Among 12 crystals of space group I-4m2, one is to be found whose shear modulus equals 22.7 GPa within a tolerance of 2.0 GPa. The candidates are calculated one after another, with PET-OMat-S+D3(BJ) in UPET 0.3.1.

Earlier calculations provide the mean nearest-neighbour distance for every candidate, as given in the following table.

```
candidate    mean nearest-neighbour distance (Å)
ZnCd2Te3                                    2.74
Mg3TeSe2                                    2.61
NbGaO4                                      1.98
Ti3Pt3SiGe2                                 2.54
Al2InAs2N                                   2.25
Zn5Te3Se2                                   2.54
Al5As2P3                                    2.39
Al2GaAsP2                                   2.38
Al5Sb2P3                                    2.44
NbAlO4                                      1.93
Al2InAsP2                                   2.42
In2CuAsTe2                                  2.61
```

The selection is guided by earlier results for crystals of space group I-4m2, in which a larger mean nearest-neighbour distance mostly accompanies a lower shear modulus.

1. NbAlO4 is calculated first. The result is 61.6 GPa.
2. A value above the target calls for a crystal with a larger mean nearest-neighbour distance. The choice falls on Zn5Te3Se2 (2.54 Å), which yields 23.4 GPa.

The crystal sought has thus been found, after two runs.